Calculations with PBE+D3(BJ) in ABINIT 10.8.3 were used to find the pressure giving BaTe (rock salt) a minimum direct gap of 1.727 eV, within 0.010 eV. Only the settings 0, 1, 2 and 3 GPa were available for the runs.

The search began at 0 GPa, which gave 1.928 eV.
With the first run already at the end of the available settings and its result too high, only one side was left to search. The run at 1 GPa followed and gave 1.859 eV.
A linear estimate from the last two runs put the target at about 2.9 GPa. The run was made at 3 GPa, the nearest available, and gave 1.728 eV.
This was within the tolerance, and the search ended after three runs.

A record of all runs, in the order in which they were performed, is given below.

| pressure (GPa) | minimum direct gap (eV) |
|---|---|
| 0 | 1.928 |
| 1 | 1.859 |
| 3 | 1.728 |